## Searching among crystals of space group P4/mmm for a chosen longitudinal speed of sound

We search 10 crystals of space group P4/mmm for one with a longitudinal speed of sound of 5.136 km/s, give or take 0.100 km/s, running PET-OMat-S in UPET 0.3.1 for one candidate at a time. Earlier calculations supply the volume per atom of the candidates. They appear in the following table.

| candidate | volume per atom (Å³) |
|---|---|
| InFePd6 | 15.55 |
| HfVSiC | 14.36 |
| Fe3Co2Pt | 12.32 |
| MnAl2Ag | 14.82 |
| InCuAu2 | 17.48 |
| Cs2MgPbBr6 | 38.28 |
| Al2NiRh | 12.81 |
| Mn2PdIr | 14.66 |
| InNiAu2 | 16.88 |
| Al2PtIr | 14.26 |

Earlier results for crystals of space group P4/mmm show that those with a larger volume per atom mostly have a lower longitudinal speed of sound. This guides the choice of candidates.

We begin the search at InFePd6, which yields 4.447 km/s. The result lies below the target. Next is Fe3Co2Pt, whose volume per atom is smaller (12.32 Å³), and it yields 5.170 km/s. The result meets the target of 5.136 km/s, so this crystal is the answer.